**Selecting one of the crystals that contain gallium by its formation energy**

Which of 13 crystals that contain gallium reaches a formation energy of -0.7543 eV/atom, within 0.0600 eV/atom? To answer this, I computed the formation energy of one candidate at a time with HSE06 in VASP.

Table 1 lists the volume per atom of each candidate, taken from earlier calculations.

| candidate | volume per atom (Å³) |
|---|---|
| GaAuS2 (I-42d) | 21.2 |
| Ga2CdGeAs4 (I-42m) | 24.1 |
| ScGaN2 (R-3m) | 10.4 |
| Ga3InSb4 (P-43m) | 30.4 |
| AlGaAg2O4 (P-6m2) | 11.6 |
| AlGaTeSeS (Cc) | 27.6 |
| Ga2TeSe2 (I4_1md) | 29.4 |
| GaAuHg2Te4 (I-4) | 32.7 |
| V2GaInO8 (P2) | 10.3 |
| Ga3BN4 (P-43m) | 9.8 |
| Al3GaTe2Se2S2 (P1) | 27.4 |
| AlGaRu (Fdd2) | 13.7 |
| Ga2GeSe (I-42d) | 24.0 |

I chose candidates using a trend seen in earlier results for crystals that contain gallium: those with a larger volume per atom mostly also have a higher formation energy. The first candidate was Ga3InSb4, for which I obtained a formation energy of -0.2306 eV/atom. The result lies above the target, which calls for a smaller volume per atom. I took GaAuS2, at 21.2 Å³, and its calculation gave -0.4398 eV/atom. That is too high. Moving to a smaller volume per atom, I calculated AlGaRu, whose volume per atom is 13.7 Å³, and found -0.7411 eV/atom. At -0.7411 eV/atom, the -0.7543 eV/atom target is met by AlGaRu. In all, the search required three runs.